Finding the biaxial strain in the (0001) plane at which BeO (wurtzite) attains a chosen strain normal to the plane

I sought the biaxial strain in the (0001) plane at which the strain normal to the plane of BeO (wurtzite) reaches -0.41 % within 0.04 %, using PBEsol calculations in Quantum ESPRESSO. Calculations can be carried out only at the following settings: -1, -0.5, +0.5 and +1 %.

My first run used +0.5 % and gave a value of -0.19 %.

Given that a crystal that is stretched in a plane usually gets thinner across it, and that the value so far was too high, the appropriate next setting was +1 %. At this setting I found -0.39 %.

This lies within the tolerance around the target of -0.41 %, so I ended the search after two runs.